Which of the films that contain nitrogen has the wanted minimum direct gap?

Our goal is a minimum direct gap of 1.6 eV, within 0.1 eV, among 10 films that contain nitrogen. We compute the minimum direct gap of one candidate after another with r2SCAN in the unnamed plane-wave code. Previous calculations supply the mean nearest-neighbour distance for all candidates, which the table shows.

```
candidate         crystal structure    film  mean nearest-neighbour distance (Å)
In3P2N(11-20)                  P3m1   7.9 Å                               2.3182
Sc2InN3(10-10)                P-3m1  11.2 Å                               2.1257
SrN6(010)                      Fddd  11.5 Å                               1.3795
Ba2ZnAsN(010)                P2_1/m   4.1 Å                               2.1822
Sc2AlInN4(11-20)               R-3m   4.7 Å                               2.0434
Ge3N4(0001)                  P6_3/m   6.2 Å                               1.7759
YSc2N3(110)                  I4/mmm   6.9 Å                               2.2185
AlGaAsN(11-20)                 P3m1   5.3 Å                               2.0093
KCSN(010)                      Pbcm   9.9 Å                               1.7058
AlGaPN(11-20)                   R3m  10.3 Å                               1.9406
```

Earlier results for films that contain nitrogen show that those with a larger mean nearest-neighbour distance mostly have a smaller minimum direct gap. We use this to guide the choice.

1. For In3P2N(11-20), our first candidate, the minimum direct gap is 1.0 eV.
2. Since the value lies below the target, we move to a smaller mean nearest-neighbour distance and take YSc2N3(110), at 2.2185 Å. It yields 0.5 eV.
3. Contrary to the rule of thumb, YSc2N3(110) takes us further from the target. Clearly, the mean nearest-neighbour distance is not all that counts. We need a higher value, so we choose Sc2AlInN4(11-20), with a smaller mean nearest-neighbour distance of 2.0434 Å. Its result is 0.8 eV.
4. The value is too low. Next comes AlGaPN(11-20), whose mean nearest-neighbour distance of 1.9406 Å is smaller, and it gives 0.6 eV.
5. AlGaPN(11-20) goes the wrong way. The rule of thumb fails here, and other factors besides the mean nearest-neighbour distance matter. We need a higher value, so we choose Ge3N4(0001), with a smaller mean nearest-neighbour distance of 1.7759 Å. Its result is 1.6 eV.

Ge3N4(0001) meets the target with 1.6 eV, after five runs.